# A crystal with a chosen electron affinity among films with (11-20) faces that contain phosphorus

Using HSE06 in VASP, we calculate the electron affinity of 10 films with (11-20) faces that contain phosphorus one after another until one reaches 4.686 eV within 0.050 eV. The calculations start from structures relaxed with PBEsol.

Earlier calculations provide the band gap for every candidate, as the following table shows.

| candidate | crystal structure | film | band gap (eV) |
|---|---|---|---|
| Al3AsP2(11-20) | P3m1 | 9.8 Å | 1.5 |
| Zn7Al7P5S7N2(11-20) | – | 13 Å, N at the surface | 2.8 |
| AsP(11-20) | – | 9 Å, As at the surface | 0.6 |
| AlGaPN(11-20) | P3m1 | 7.0 Å | 2.0 |
| Ga4AsPN2(11-20) | – | 7 Å, P at the surface | 1.3 |
| AlInP2(11-20) | P3m1 | 4.0 Å | 2.8 |
| B2PN(11-20) | R3m | 5.8 Å | 2.0 |
| Al5Sb3P2(11-20) | – | 11 Å, P at the surface | 1.9 |
| NaLi5P2(11-20) | P3m1 | 4.3 Å | 1.2 |
| Mg5Si5As8P2(11-20) | – | 10 Å, P at the surface | 1.0 |

Among films with (11-20) faces that contain phosphorus, a larger band gap mostly goes with a smaller electron affinity in earlier results. We use this trend to choose the next candidate.

A first calculation for Mg5Si5As8P2(11-20) gives 4.115 eV. Since the result is too low, the next candidate has a smaller band gap. For AsP(11-20) (0.6 eV), we obtain 4.679 eV. This crystal meets the requirement, and no further candidates need checking.